Out of 11 films with (100) faces, one is sought whose ionisation energy equals 5.07 eV within 0.10 eV. The ionisation energy is computed candidate by candidate with PBEsol in VASP.

For each candidate, earlier calculations provide the mean nearest-neighbour distance. They are summarised below.

```
candidate,crystal structure,film,mean nearest-neighbour distance (Å)
GeSnO4(100),I-4m2,7.8 Å,1.8906
Ga2PN(100),Pmn2_1,7.0 Å,1.9927
Cd5Se2S3(100),I-4m2,6.3 Å,2.5149
Zn2AgBO4(100),I-42m,4.7 Å,1.7016
TiGeO4(100),Pmn2_1,5.8 Å,1.8057
Ga3In2Sb5(100),Imm2,4.4 Å,2.6503
Y2Sc3N5(100),C2/m,19.0 Å,2.2031
Rb3Tl2AuS3(100),–,"10 Å, Tl at the surface",2.8337
HfO2(100),P4_2/nmc,7.1 Å,1.9997
LaCuTeO(100),P4/nmm,10.3 Å,2.4150
LaZnSbO(100),P4/nmm,6.3 Å,2.4459
```

In films with (100) faces, the ionisation energy and the mean nearest-neighbour distance have mostly varied in opposite directions in earlier results. The search relies on this tendency when choosing candidates. For the first candidate, LaZnSbO(100), the ionisation energy is 2.90 eV. The result is below the target. Moving to a smaller mean nearest-neighbour distance leads to GeSnO4(100), whose mean nearest-neighbour distance is 1.8906 Å. The calculation gives 6.79 eV. A straight line through the last two results puts the target at a mean nearest-neighbour distance of about 2.1361 Å. Of the remaining candidates, Y2Sc3N5(100) comes nearest, with 2.2031 Å. It gives 3.10 eV. The last two results define a straight line that meets the target at a mean nearest-neighbour distance near 2.0363 Å. The candidate HfO2(100), with 1.9997 Å, comes closest. The calculation gives 5.82 eV. The search ends without a match. The results so far and the rule that guided the search put the mean nearest-neighbour distance of the wanted crystal between 1.9997 Å and 2.2031 Å. None of the untried candidates falls in that range. The closest result was that of HfO2(100), at 5.82 eV.